Finding the strain along [100] under uniaxial stress at which Ti3NbSi8 (Pmm2) reached a chosen transverse strain

This search looked for the strain along [100] under uniaxial stress that gave Ti3NbSi8 (Pmm2) a transverse strain of -0.57 %, within 0.06 %. The transverse strain was calculated with PET-OMat-S, using UPET. We were able to run the calculations at -2, -1, +1 and +2 % and at no other settings.

A first run was made at -1 %. It gave 0.29 %. At this point the value was too high. From physics, a crystal that is stretched in one direction usually shrinks across it. Following this, +2 % was run next and gave -0.55 %. Since this lay within the tolerance, no further runs were needed, and two runs had been made in total.